For SnSe2 (CdI2 type), the number of layers is changed until the ionisation energy is 5.802 eV, within 0.008 eV. All runs are done with PBE+D3(BJ) in CP2K. Only the values 1, 2, 3 and 5 layers can be sampled in the calculations.

A first run at 1 layer yields 5.972 eV. Run one used the outermost setting, and the value came out too high. The remaining settings are all on one side. The search moved to 2 layers. This run gave 5.945 eV. The direction was right, but the step was too small. A run further on, at 3 layers, gives 5.906 eV. The last step went the right way but not far enough. The next run is at 5 layers, further on, and gives 5.804 eV. This is within the tolerance of the target. The search ends here.